This search looks for a volume per atom of 19.88 Å³, within 0.50 Å³, among 8 crystals that contain hydrogen, calculating one candidate at a time with PBEsol in CP2K.

The mean atomic mass is already known for every candidate:

```
candidate          mean atomic mass (u)
Zn2PHO5 (P-1)                        27
KHCl2 (I4/mcm)                       28
Rb4HCl3 (Imma)                       56
Ca2H3NO6 (P-62m)                     16
HgSnH2O4 (Pmc2_1)                    48
TiMoH (Amm2)                         48
Zn2PHS5 (P-1)                        36
Zn2PHSe5 (P-1)                       62
```

Within crystals that contain hydrogen, earlier results indicate that the volume per atom is mostly larger where the mean atomic mass is higher. This guides which candidate comes next.

Candidate one is Zn2PHSe5, at 23.98 Å³.

This is too high, so the next candidate has a lower mean atomic mass: Rb4HCl3, at 56 u. It gives 33.36 Å³.

For Rb4HCl3, the result moved away from the target. The mean atomic mass is only a rough guide, and another candidate comes next. Since the result lies above the target, Zn2PHO5 comes next, with a lower mean atomic mass of 27 u. Its value is 10.86 Å³.

By a linear estimate from the last two results, the target lies near a mean atomic mass of 39 u. The closest candidate left is Zn2PHS5 (36 u), which yields 19.75 Å³.

That matches the target of 19.88 Å³, so this is the crystal sought. The search ends after four runs.